**On the share of Ta replaced by Bi required for a given maximum gap near the Fermi level of Ta2O5 (Cmmm)**

At what share of Ta replaced by Bi does the maximum gap near the Fermi level of Ta2O5 (Cmmm) reach 1.51 eV, to within 0.06 eV? This question is addressed here by calculations with r2SCAN+SOC in the unnamed code. The set of settings at which calculations were possible is limited to 0, 8.33, 12.5 and 25 %.

The starting point is 0 %, for which the calculation returns 2.66 eV. A value that is too high at an extreme setting leaves only one direction open. Accordingly, 8.33 % was examined next, and it gave 2.16 eV. A straight line through the preceding two runs meets the target at approximately 19.2 %. Since 25 % is the nearest setting available, the calculation is made there, giving 1.48 eV. The result is therefore within the tolerance, and the search concludes.